### Finding the biaxial strain in the (0001) plane that gives AlN (wurtzite) a chosen lattice thermal conductivity at 300 K

The aim is to find the biaxial strain in the (0001) plane at which AlN (wurtzite) has a lattice thermal conductivity at 300 K of 245.9 W/(m K), within 5.0 W/(m K). The runs were made with PET-MAD-S 1.6+D3(BJ) in UPET. The choice is limited to -2, -1, 0, +1 and +2 %, since these are the only settings at which runs can be made.

Starting at 0 %, the calculation gives 296.6 W/(m K). With the result too high and only one point so far, a second run at −1 % is needed. It yields 325.1 W/(m K). The last two results, joined by a straight line, reach the target at about +1.8 %. A run at +2 %, the nearest setting, gives 247.6 W/(m K). This is close enough to the target to fall within the tolerance, and the search finishes with three runs.